# The lattice parameter b across crystals of space group P1 that contain nitrogen: looking for a given value

Which of 9 crystals of space group P1 that contain nitrogen has a lattice parameter b of 5.29 Å, within 0.02 Å? To find out, I calculated the lattice parameter b for one candidate at a time. I used LDA in VASP.

The following table gives the mean atomic mass of each candidate, which is already known.

```
candidate     mean atomic mass (u)
Mg4SiGe3N8                    28.5
ZrSi2GeN4O2                   30.8
Y2AlGa2InN6                   45.3
Zn4SiGe3N8                    38.7
ScAlGa2In2N6                  43.8
Zn4Si3GeN8                    33.2
Mg4Si3GeN8                    22.9
Y2Sc6AlInN10                  36.5
HfSi2GeN4O2                   39.5
```

We use a trend to guide the search. For crystals of space group P1 that contain nitrogen, earlier results link a higher mean atomic mass to a larger lattice parameter b in most cases.

1. The search begins with HfSi2GeN4O2. Its lattice parameter b is 5.52 Å.
2. This is too high. The next choice is Y2Sc6AlInN10, which has a lower mean atomic mass of 36.5 u. Its result is 6.37 Å.
3. With Y2Sc6AlInN10, the search moved in the wrong direction. This goes against the rule of thumb. Other things besides the mean atomic mass must matter. The next step follows. Since the value is too high, the search moves to a lower mean atomic mass. The next candidate is Mg4Si3GeN8, with 22.9 u. It gives 5.30 Å.

The result lies within the tolerance. This crystal is the answer, found after three runs.